We are looking for a crystal with a density of 3.3 g/cm³, give or take 0.2 g/cm³, among 12 crystals of space group Cm that contain germanium. Each candidate is calculated in turn with MACE-MPA-0, using MACE. Each candidate's mean atomic mass is already on hand and is given in the table below.

<table>
<tr><th>candidate</th><th>mean atomic mass (u)</th></tr>
<tr><td>HfGeSn2P4</td><td>76.6</td></tr>
<tr><td>Zr3GeSn2</td><td>97.3</td></tr>
<tr><td>Si5Ge3Sn2</td><td>59.6</td></tr>
<tr><td>CdSiGe2S5</td><td>49.6</td></tr>
<tr><td>WSiGe</td><td>94.9</td></tr>
<tr><td>Si2GeSnC</td><td>51.9</td></tr>
<tr><td>SiGeO4</td><td>27.5</td></tr>
<tr><td>GeSn2Pb3</td><td>155.3</td></tr>
<tr><td>Si3Ge5</td><td>55.9</td></tr>
<tr><td>Ge2Sb2Te3Se2</td><td>103.3</td></tr>
<tr><td>Si5Ge3</td><td>44.8</td></tr>
<tr><td>Si11Ge2SnC2</td><td>37.3</td></tr>
</table>

Among crystals of space group Cm that contain germanium, a higher mean atomic mass has mostly gone with a higher density in earlier results. The search uses this as a guide.

Starting with CdSiGe2S5: 3.8 g/cm³. Since that is too high, Si11Ge2SnC2 is run next for its lower mean atomic mass (37.3 u). It gives 3.3 g/cm³. That matches the target of 3.3 g/cm³. Search closed after two runs.